Goal: find the biaxial strain in the (0001) plane at which the volume per atom of AlBAs2 (R3m) reaches 17.525 Å³, within 0.030 Å³. Calculations with PBEsol in Quantum ESPRESSO answer this. Calculations are available at -2.25, -1.5, -0.75 and 0 % and at no other settings.

Run one is at 0 % and gives 18.168 Å³. Stretching a crystal usually gives it more volume. With the current value too high, that points to -1.5 %, which gives 17.730 Å³. Following a straight line through the last two runs, about -2.20 % should hit the target. At -2.25 %, the nearest setting available, the result is 17.517 Å³. This is within the tolerance, so the search ends.